Search over biaxial strain in the (001) plane for Ba2TiSnO6 (P4/mmm). Target mean nearest-neighbour distance: 2.189 Å ± 0.001 Å. Method PBE, program VASP. The available settings are -1, -0.5, 0, +0.5 and +1 %, and no others can be run.

Starting at 0 %: 2.192 Å.
Current result: too high. Because stretching a crystal usually moves its atoms apart, -0.5 % is the setting to try next. The run gives 2.189 Å.
This result is close enough to 2.189 Å, and the search ends.